Using SCAN in VASP, we calculate the effective electron mass of 11 crystals that contain tin one after another until one reaches 0.593 mₑ within 0.020 mₑ. The calculations start from structures relaxed with PBEsol. The following table gives the band gap of each candidate as obtained in earlier calculations.

| candidate | structure | band gap (eV) |
|---|---|---|
| NaTiSnBiO6 | R3 | 2.6 |
| SnSiO4 | P2_1 | 3.0 |
| Zn4SiGe2SnN8 | P1 | 2.0 |
| Zn2SiSnO6 | R3 | 2.9 |
| SnSiO4 | Pc | 3.1 |
| TiSn2Pb3O9 | Pm | 2.3 |
| SiSn3O8 | Pmm2 | 1.9 |
| Ca3Ta4SnO14 | R-3m | 1.4 |
| TiSi2SnO8 | P-4m2 | 4.2 |
| KScSn2O6 | P4/mmm | 2.1 |
| SiGe2SnO8 | Imm2 | 2.3 |

Earlier results for crystals that contain tin show that those with a larger band gap mostly have a larger effective electron mass, and this trend guides the choice among the candidates. A first calculation for Zn4SiGe2SnN8 gives 0.202 mₑ. The value falls short of the target, and we choose SnSiO4 (P2_1), whose band gap is larger at 3.0 eV. It gives 0.529 mₑ. The last two results place the target at a band gap of about 3.2 eV on a straight line. Nearest among the remaining crystals is SnSiO4 (Pc) (3.1 eV), which gave 0.590 mₑ. The result identifies this crystal as the one sought.